Volume per atom of ScTlS2 (P6_3/mmc) and the biaxial strain in the (10-10) plane required for a given value

Which biaxial strain in the (10-10) plane gives ScTlS2 (P6_3/mmc) a volume per atom of 23.329 Å³, to a tolerance of 0.070 Å³? Runs with PET-OMat-S in UPET 0.3.1 settle the question. Calculations are available at the following settings only: -1.2, 0, +1.2 and +2.4 %.

The first calculation, at +2.4 %, yields 24.298 Å³. Given that stretching a crystal usually gives it more volume, a value that is too high points towards +1.2 %. The run at that setting gives 23.916 Å³.

Linear estimation from the last two runs suggests -0.6 %. Taking the nearest available setting, -1.2 %, one obtains 23.170 Å³. The results at -1.2 % and +1.2 % lie on either side of the target. A run at the intermediate setting 0 % gives 23.543 Å³. Settings -1.2 % and 0 %, which are neighbours, give results either side of 23.329 Å³, and neither lies within the tolerance, so no setting is found. The closest result is that of -1.2 %, namely 23.170 Å³. A straight-line estimate puts the target at about -0.7 %.